Search over biaxial strain in the (010) plane for a chosen strain normal to the plane of W3MoO12 (Pmmm)

Calculations with PBEsol in VASP are used to find the biaxial strain in the (010) plane at which W3MoO12 (Pmmm) has a strain normal to the plane of 0.59 %, within 0.10 %. The set of permitted settings is limited to -1.6, -0.8, +0.8 and +1.6 %.

The first run, at -1.6 %, gives 1.26 %. It is known that a crystal that is stretched in a plane usually gets thinner across it. As the value so far is too high, +0.8 % is the appropriate next setting. It yields -0.62 %.

The last two runs define a straight line that meets the target at about -0.74 %. The nearest possible setting, -0.8 %, yields 0.63 %. That lies within the tolerance, which ends the search.

For reference, the runs described above appear below in the order of execution.

| strain (%) | normal strain (%) |
|---|---|
| -1.6 | 1.26 |
| 0.8 | -0.62 |
| -0.8 | 0.63 |